The density of Ti7CN6 (R-3m) should come to 5.522 g/cm³, within 0.005 g/cm³. Calculations in the unnamed code with PBEsol show at which strain along [1-100] under uniaxial stress this happens. Runs are possible only at -3.6, -2.4, -1.2 and 0 %.

We start at 0 % and get 5.455 g/cm³.

Because stretching a crystal usually lowers its density, a value that is too low calls for a step toward -2.4 %. That run yields 5.525 g/cm³.

With this result inside the tolerance, the search ends. It takes two runs in all.

To reach 5.522 g/cm³ exactly, interpolation suggests a setting of about -2.30 %.